Which of 13 crystals that contain gallium has a band gap of 2.7 eV, within 0.2 eV? The band gap is calculated with HSE03 in VASP, one candidate at a time. The geometries were taken from an earlier relaxation with PBEsol.

The table below gives the known mean atomic mass of every candidate.

| candidate | mean atomic mass (u) |
|---|---|
| YSc4GaN6 (P4mm) | 35 |
| ScGaO3 (R-3) | 33 |
| Sc2GaN3 (P6_3/mmc) | 34 |
| AlGaCu2O4 (P2/m) | 36 |
| AlGaIn2Sb4 (P3m1) | 102 |
| Ga4Bi2SbP (I-42m) | 106 |
| GaIn2P3 (P3m1) | 65 |
| GaCuSn2O6 (Pmm2) | 47 |
| ScAlGa2O6 (R3) | 31 |
| Cs4NbGaCl12 (R-3m) | 62 |
| ScAlGa2N4 (P-4m2) | 33 |
| Al2GaSb2As (Imm2) | 74 |
| AlGa3AsP3 (Amm2) | 50 |

The choice is guided by earlier results for crystals that contain gallium, in which a higher mean atomic mass mostly coincides with a smaller band gap.

1. Starting with AlGaIn2Sb4, the result is 0.2 eV.
2. The value is too low, so we turn to GaIn2P3, whose mean atomic mass is lower at 65 u. Its result is 1.3 eV.
3. This lies below the target. With its lower mean atomic mass of 47 u, GaCuSn2O6 is calculated next and gives 0.0 eV.
4. GaCuSn2O6 does not follow the expected trend: its result moved away from the target. Other factors besides the mean atomic mass matter, and further candidates are calculated. Being below the target, this calls for a lower mean atomic mass. ScAlGa2O6, at 31 u, gives 5.6 eV.
5. A linear estimate from the last two results places the target near a mean atomic mass of 39 u. The closest remaining candidate is AlGaCu2O4, at 36 u, with 2.7 eV.

This crystal satisfies the tolerance and is the one looked for, and the search concludes after five runs.